### Determination of the thickness of a film with (11-20) faces at which TaN (WC type) attains a target density of states near the Fermi level

Calculations with rev-vdW-DF2 in CP2K 2026.2 were used to find the thickness of a film with (11-20) faces that brings the density of states near the Fermi level of TaN (WC type) to 0.42 states/eV per atom within 0.01 states/eV per atom. All crystal structures were relaxed beforehand with PBEsol. The computed settings are restricted to 5.9, 7.3, 8.8 and 10.2 Å.

Starting at 8.8 Å, the calculation gives 0.51 states/eV per atom.

Too high. With only one run, the direction is unknown, so 5.9 Å was tried next. The result is 0.57 states/eV per atom.

The previous change moved the value away from the target. A run on the opposite side, at 10.2 Å, gives 0.42 states/eV per atom.

10.2 Å yields 0.42 states/eV per atom and thus satisfies the target of 0.42 states/eV per atom. The search comprised three runs.